We have 10 crystals of four elements and want one with a volume per atom of 10.785 Å³, allowing 0.700 Å³. Calculations with PBE in CP2K 2026.2 are made for one candidate at a time.

The table below lists the mean atomic mass of each candidate, which is already known.

```
candidate    structure  mean atomic mass (u)
InCo2CuO4         C2/m                  45.0
Ti2TaNi3Ge3       Amm2                  74.5
In4SbAsP2        P-4m2                  89.7
SrSn2PbO6       P4/mmm                  62.8
Al2InSbP2        I-4m2                  58.7
MgZnGe2O6           R3                  33.1
WSi2PbO8            Pm                  47.9
CdHgSeS         P222_1                 106.0
K6NbAsSe8           R3                  64.6
Hf2TiVO8            Cm                  48.6
```

A useful guide comes from earlier results for crystals of four elements. Those with a higher mean atomic mass mostly have a larger volume per atom, so we pick candidates with this in mind.

1. First we calculate Hf2TiVO8 and find 13.333 Å³.
2. The result is above the target. We therefore try InCo2CuO4, with a lower mean atomic mass of 45.0 u, and obtain 11.233 Å³.

This crystal meets the requirement, which completes the search.